### Formation energy of ZrTi3O8 (Cmmm) as a function of share of O replaced by S

The question addressed is at which share of O replaced by S the formation energy of ZrTi3O8 (Cmmm) comes to -2.81 eV/atom, within 0.10 eV/atom. It is answered with PBE calculations in Quantum ESPRESSO. The available settings are limited to 0, 25, 62.5, 75 and 100 %.

The first run, at 62.5 %, gives -1.83 eV/atom. This is too high, and one run does not show which way to go, so a second run is made at 25 %. It gives -2.46 eV/atom.

A straight line through the last two runs reaches the target at about 4 %. The nearest available setting, 0 %, gives -3.10 eV/atom. No setting gives a result within the tolerance. The target of -2.81 eV/atom lies between the results for the neighbouring settings 0 % and 25 %, but neither is close enough. The closest is 0 %, with -3.10 eV/atom. A straight line between the two results reaches -2.81 eV/atom at about 11 %.

A complete list of the runs, in the order in which they were carried out, is given below.

```
share replaced (%),formation energy (eV/atom)
62.5,-1.83
25,-2.46
0,-3.10
```